Problem: find the biaxial strain in the (0001) plane for which the band gap of CaZn2P2 (P-3m1) is 0.666 eV, within 0.002 eV. Method: calculations with LDA, carried out in CP2K 2026.2. Only the settings -2, -1, 0, +1 and +2 % are available for the runs, so the answer has to be one of these.

The first run, at 0 %, gives 0.653 eV. This is too low, and a single run does not show which way to go, so a second run is made at −1 %. It gives 0.665 eV. The search is therefore complete after two runs, with the result within the tolerance.